Among 11 crystals that contain indium, we seek one with a formation energy of -0.450 eV/atom (within 0.020 eV/atom). Candidates are calculated singly, with PET-MAD-S 1.6+D3(BJ) in UPET 0.3.1, until one meets this.

For each candidate, the mean nearest-neighbour distance is already known from previous calculations. These values are collected below.

```
candidate	structure	mean nearest-neighbour distance (Å)
Ga3In2As4P	R3m	2.45
GaIn6As7	R3m	2.59
GaInS2	P3m1	2.43
AlGaIn2P4	Cm	2.40
GaInS3	R32	2.47
Al2Ga3InSb6	Cm	2.66
In6As5P	P3m1	2.61
AlGa2In3Se3S3	Cm	2.48
GaIn5As6	P-4m2	2.59
In2SeS	P2_1/m	2.60
Al2Ga2InN5	Cm	1.92
```

Since earlier results for crystals that contain indium show the formation energy mostly to be higher when the mean nearest-neighbour distance is larger, the candidates are chosen with this in mind.

For the first candidate, GaInS2, the formation energy comes out at -0.767 eV/atom.

As the result lies below the target, the next choice is Al2Ga3InSb6, with a larger mean nearest-neighbour distance of 2.66 Å. It gives -0.207 eV/atom.

That is too high, so the next candidate is a crystal with a smaller mean nearest-neighbour distance: Ga3In2As4P, whose mean nearest-neighbour distance is 2.45 Å. It gives -0.396 eV/atom.

This brings the search to a close after three runs. The target was -0.450 eV/atom, and the results indicate that the wanted crystal should have a mean nearest-neighbour distance between 2.43 Å and 2.45 Å. Since no untried candidate lies between these values, nothing further is computed. The best approach came from Ga3In2As4P, at -0.396 eV/atom.